The change in volume per atom of point defects in crystals that contain nitrogen: a screening

We search 9 point defects in crystals that contain nitrogen for one whose change in volume per atom equals 1.7 % within 0.1 %. Each candidate in turn gets a calculation with PBEsol in VASP.

We know the distance to the site's neighbours of each candidate from earlier calculations, and the table shows these values.

```
candidate	crystal structure	defect	mean distance to neighbours (Å)
ZrWN2	P-6	Hf-doped, cell of 36 atoms	2.093
MgMoN2	P6_3/mmc	In-doped, cell of 32 atoms	2.215
TaWN2	Pmm2	C-doped, cell of 32 atoms	2.198
Sc3AlN4	I4/mmm	Pb-doped, cell of 32 atoms	2.362
Sc5InN6	P-3m1	Cd-doped, cell of 36 atoms	2.394
Hf3CN2	P6_322	25% Se	2.517
Hf2Ti3CN4	I4mm	25% Zr	2.220
B3PN2	P3m1	Si-doped, cell of 24 atoms	1.915
TiSi5N8	Pm	C-doped, cell of 28 atoms	1.864
```

Earlier results for point defects in crystals that contain nitrogen show that those with a larger distance to the site's neighbours mostly have a larger change in volume per atom, and this guides the choice of the next candidate.

1. The first candidate, C-doped TaWN2, gives 0.2 %.
2. A larger distance to the site's neighbours should raise the value, so we try Pb-doped Sc3AlN4 (2.362 Å) and find 3.6 %.
3. Joining the last two results by a straight line, we expect the target at a distance to the site's neighbours of about 2.270 Å. Hf2Ti3CN4 with 25% Zr, at 2.220 Å, lies nearest and gives 0.5 %.

The results collected so far and the rule behind the search point to a distance to the site's neighbours between 2.220 Å and 2.362 Å. The untried candidates do not reach into this window, so the search closes without a find. Of the crystals computed, Hf2Ti3CN4 with 25% Zr comes closest, with 0.5 %.